## Screening crystals of space group R3m that contain phosphorus for a chosen band gap

I searched 12 crystals of space group R3m that contain phosphorus for one with a band gap of 0.71 eV, allowing 0.05 eV either way. The band gap of each candidate came from a separate LDA calculation in Quantum ESPRESSO 7.5. The structures were not relaxed with the same method. That step had been done with r2SCAN beforehand.

Before starting, we already had the mean atomic mass for all candidates, given in the following table.

| candidate | mean atomic mass (u) |
|---|---|
| B5As2P3 | 29.68 |
| Al4As3P | 45.46 |
| K4CdAsP | 53.53 |
| AlInSbP | 73.63 |
| Al3In2AsP4 | 50.94 |
| Al7As6P | 47.81 |
| ZnSnAsP | 72.50 |
| Ga5Sb2P3 | 68.51 |
| InSiP | 57.96 |
| B5Sb2P3 | 39.05 |
| Al5Sb2P3 | 47.14 |
| AlGa4As2P3 | 54.86 |

For crystals of space group R3m that contain phosphorus, earlier results suggest a trend: the mean atomic mass and the band gap tend to move in opposite directions, so those with a higher mean atomic mass mostly have a smaller band gap. This guides which one to pick. I started with Ga5Sb2P3, which gives 0.00 eV. The result is below the target. I therefore moved to a crystal with a lower mean atomic mass, namely Al3In2AsP4 (50.94 u), which gives 1.27 eV. Drawing a straight line through the last two points, the target should lie near a mean atomic mass of 58.69 u. The closest remaining candidate is InSiP at 57.96 u, which gives 0.68 eV. That is close enough to 0.71 eV, so the search stops with this crystal.